The volume per atom of GaInSbP (P3m1) should come to 26.71 Å³ (tolerance 0.03 Å³). The biaxial strain in the (0001) plane is varied, and each setting is calculated with PBEsol in Quantum ESPRESSO 7.5. The available settings are -0.5, 0, +0.5 and +1 %, and no others can be run.

The first setting tried is 0 %, which gives 26.90 Å³. Current value too high. As stretching a crystal usually gives it more volume, −0.5 % is the setting to try now. It gives 26.69 Å³. Close enough to 26.71 Å³. Stopped after two runs.